Biaxial strain in the (11-20) plane and the minimum direct gap of ZnS (wurtzite)

Question: at which biaxial strain in the (11-20) plane does the minimum direct gap of ZnS (wurtzite) reach 3.513 eV, within 0.020 eV? Calculations with HSE06 in Quantum ESPRESSO 7.5 answer it. Before these calculations, the structures were relaxed with PBEsol. The calculations can be done at -3, -1.5, 0, +1.5 and +3 % and at no other setting.

The first run is at 0 %. It gives 3.402 eV. This is too low. One run does not show the direction. A second run at +1.5 % gives 3.197 eV. A straight line through the last two runs reaches the target at about -0.8 %. The nearest available setting is -1.5 %. It gives 3.465 eV. Right direction, too short a step. So -3 % is next. Result: 3.512 eV. The result is close enough to the target 3.513 eV. No further run is needed.